**Cd2TeSe (Cm): setting the volume per atom by means of strain along [010] under uniaxial stress**

The aim is to find the strain along [010] under uniaxial stress at which the volume per atom of Cd2TeSe (Cm) reaches 31.908 Å³, within 0.030 Å³. This is determined by calculations with r2SCAN in VASP. The set of admissible settings is restricted to -3, -1.5, 0, +1.5 and +3 %.

The search begins at 0 %, where the result is 32.001 Å³.

At this stage the result is too high. It is known that stretching a crystal usually gives it more volume. The search therefore moves to -1.5 %, where the calculated value is 31.853 Å³. No available setting reproduces 31.908 Å³ within the tolerance. The neighbouring settings -1.5 % and 0 % bracket the target, and the better of them, -1.5 %, gives 31.853 Å³. A straight line through both results reaches the target at approximately -0.9 %.